The question is which of 9 crystals that contain indium has a volume per atom of 26.4 Å³, within 0.2 Å³. I calculated candidates one at a time using PBEsol+D3(BJ)-ATM in the unnamed plane-wave code. The candidates, with their known mean atomic mass:

| candidate | mean atomic mass (u) |
|---|---|
| Ga2In2SbP3 (Cmm2) | 73 |
| InAgSe2 (I-42d) | 95 |
| GaInTe2 (P-6m2) | 110 |
| In3AsP2 (P3m1) | 80 |
| AlGaIn2Se6 (P-6m2) | 80 |
| In4SbP3 (P-43m) | 84 |
| GaInS2 (P-6m2) | 62 |
| GaInSe2 (P-6m2) | 86 |
| AlGaIn2S6 (P-6m2) | 52 |

The choice follows a trend seen earlier among crystals that contain indium, where a higher mean atomic mass mostly goes with a larger volume per atom.

The search starts at GaInSe2, whose volume per atom is 25.4 Å³. Too low. I moved to InAgSe2, whose mean atomic mass is higher at 95 u, and got 26.5 Å³. This crystal is the match, and the search is finished after two runs.